Which biaxial strain in the (010) plane gives VW2CN2 (Cm) a volume per atom of 10.064 Å³ within 0.040 Å³? Calculations with PBEsol in VASP 6.6.1 answer this. Calculations are available only at -3, -1.5, 0, +1.5 and +3 %.

At 0 %, the first calculation yields 9.637 Å³. Because stretching a crystal usually gives it more volume, a value that is too low points to +1.5 % as the next setting. That run gives 9.854 Å³. A straight line through the last two runs reaches the target at about +3.0 %. The nearest available setting is +3 %, which gives 10.080 Å³. This is within the tolerance, so the search ends after three runs.